The aim is to find which of 13 point defects in crystals that contain sulfur has a change in volume per atom of 0.8 %, to within 0.1 %. The change in volume per atom is calculated for one candidate at a time with r2SCAN+D3(BJ) in VASP.

The distance to the site's neighbours of each candidate is known from earlier calculations and is listed below.

| candidate | crystal structure | defect | mean distance to neighbours (Å) |
|---|---|---|---|
| NbWSe3S | P3m1 | V-doped, cell of 24 atoms | 2.50 |
| Sn2Se3S | P2/m | Cl-doped, cell of 24 atoms | 2.79 |
| W2SeS3 | P2_1/m | 16.7% N | 2.01 |
| W4Se5S3 | P3m1 | 11.1% As | 2.52 |
| Ta2W2TeS7 | P3m1 | P-doped, cell of 36 atoms | 2.44 |
| TaWSeS3 | P3m1 | 8.33% P | 2.44 |
| TiMoS4 | P-6m2 | Hf-doped, cell of 24 atoms | 2.48 |
| GaS | R-3m | 25% C | 2.19 |
| ZrHfS4 | P2/m | Bi-doped, cell of 24 atoms | 2.76 |
| ZrHf4S10 | C2/m | 5% As | 2.68 |
| WMoS4 | Pmma | N-doped, cell of 24 atoms | 2.01 |
| Mo4Se5S3 | P3m1 | W-doped, cell of 36 atoms | 2.47 |
| Zr2TeSe2S | P3m1 | Bi-doped, cell of 36 atoms | 2.98 |

For point defects in crystals that contain sulfur, previous results indicate that the change in volume per atom is mostly larger where the distance to the site's neighbours is larger, and the search makes use of this.

W4Se5S3 with 11.1% As is taken first, and its change in volume per atom is 0.3 %. Since the result is below the target, ZrHf4S10 with 5% As is chosen next for its larger distance to the site's neighbours of 2.68 Å. Its result is -0.6 %. With ZrHf4S10 with 5% As the value drifted away from the target instead of approaching it. This indicates that the distance to the site's neighbours is not the whole story, and the search continues. With the value below the target, a candidate with a larger distance to the site's neighbours is needed, and Cl-doped Sn2Se3S (2.79 Å) gives 0.8 %. With this the search is complete after three runs: this is the crystal required.